## Screening crystals that contain indium by formation energy

Which of 11 crystals that contain indium has a formation energy of −1.5486 eV/atom, to within 0.0600 eV/atom? The formation energy is calculated with PBE in VASP, one candidate at a time. The table lists the mean nearest-neighbour distance for each candidate, taken from earlier calculations.

| candidate | structure | mean nearest-neighbour distance (Å) |
|---|---|---|
| Y2ScInN4 | I-4m2 | 2.33 |
| Sc5InN6 | Cmmm | 2.24 |
| ZnIn4HgO8 | F-43m | 2.17 |
| LuInO3 | I4/mcm | 2.14 |
| Al3In5N8 | P3m1 | 2.02 |
| Al2GaIn3O9 | P-3m1 | 1.98 |
| Mn3In4Ni8Re | Pm-3m | 2.61 |
| TiIn | P4/mmm | 3.00 |
| YSc4Ga2InN8 | C222 | 2.22 |
| InBSb2 | R3m | 2.46 |
| Cs4InTl3I8 | P-3m1 | 3.68 |

Among crystals that contain indium, a larger mean nearest-neighbour distance has mostly gone with a higher formation energy in earlier results. The search uses this as a guide, within crystals that contain indium. Starting with YSc4Ga2InN8, the result is −1.0338 eV/atom. Too high. The next candidate should have a smaller mean nearest-neighbour distance, so Al2GaIn3O9 (1.98 Å) is tried. It gives −1.5860 eV/atom. This is the crystal in question, and the search ends.